Among elemental crystals, a crystal with the wanted product of resistivity and mean free path

We are looking among 8 elemental crystals for one with a product of resistivity and mean free path of 3.475 ×10⁻¹⁶ Ω m², to within 0.700 ×10⁻¹⁶ Ω m². Each candidate is calculated separately with PBE in ABINIT 10.8.3. Before starting, it helps to have the Fermi velocity of each candidate at hand. These values come from earlier calculations:

```
candidate,structure,mean Fermi velocity (×10⁵ m/s)
K,fcc,8.01
Ir,fcc,7.57
W,bcc,8.01
K,bcc,8.37
Re,fcc,7.23
Ag,fcc,13.94
Nb,bcc,5.50
Li,fcc,7.94
```

A useful guide for elemental crystals: in earlier results, a higher Fermi velocity mostly came with a larger product of resistivity and mean free path. We choose candidates with this in mind. For K (fcc), the first candidate, the product of resistivity and mean free path is 22.388 ×10⁻¹⁶ Ω m². Above target, so we go to Nb, whose Fermi velocity is lower at 5.50 ×10⁵ m/s. Result: 3.965 ×10⁻¹⁶ Ω m². That meets the target of 3.475 ×10⁻¹⁶ Ω m² within the tolerance, and the search stops here.